This section finds the pressure that gives HfTiSiSnO8 (I-4m2) a band gap of 2.91 eV. The tolerance is 0.01 eV. PBEsol calculations in the unnamed plane-wave code are used. The available settings are 0, 4, 8, 12 and 16 GPa. No other settings can be run.

At 0 GPa, the first run gives 2.69 eV. The first run was at an end of the available range, and the result came out too low. This leaves settings on one side only. The next choice is 8 GPa, which gives 2.84 eV.

From a straight line through the last two points, the target lies at about 11.7 GPa. The run at 12 GPa gives 2.91 eV. This lies within the tolerance. The search stops here, after three runs.